# Searching crystals of space group R-3c for a crystal with the wanted volume per atom

The question is which of 15 crystals of space group R-3c has a volume per atom of 13.1 Å³, within 0.4 Å³. I calculate the volume per atom with WC in SIESTA, one candidate at a time. For each candidate, the mean atomic mass is already known. The table gives it.

| candidate | mean atomic mass (u) |
|---|---|
| CuPd2Sn3 | 105 |
| MgCO3 | 17 |
| LaGaO3 | 51 |
| Ag2F3 | 55 |
| LuBSe3 | 85 |
| ScBiO3 | 60 |
| YScO3 | 36 |
| ZnCO3 | 25 |
| CuBiO3 | 64 |
| Ti2O3 | 29 |
| Ni2CuSn3 | 90 |
| Rh2O3 | 51 |
| LaTiO3 | 47 |
| Li2Cl3 | 24 |
| CaCO3 | 20 |

Among crystals of space group R-3c, a higher mean atomic mass mostly goes with a larger volume per atom, according to earlier results. That guides which candidate I try. The first candidate is Ni2CuSn3, with a volume per atom of 17.2 Å³. The value is too high. Next is CuBiO3, with a lower mean atomic mass of 64 u, and it gives 13.3 Å³. That is within the tolerance, so this is the crystal the search was for.